Goal: a volume per atom of 10.95 Å³ for Si3GeC4 (Pmm2), within 0.03 Å³, by varying the biaxial strain in the (001) plane. All runs use rev-vdW-DF2 in VASP 6.6.1. Only the settings -3, -2, -1 and 0 % are available for runs.

At 0 %, the first calculation gives 11.36 Å³. So far the value is too high. Given that stretching a crystal usually gives it more volume, -2 % is run next and produces 10.94 Å³.

The result lies within the tolerance of the target, and the search stops after two runs. Interpolated setting for exactly 10.95 Å³: about -1.95 %.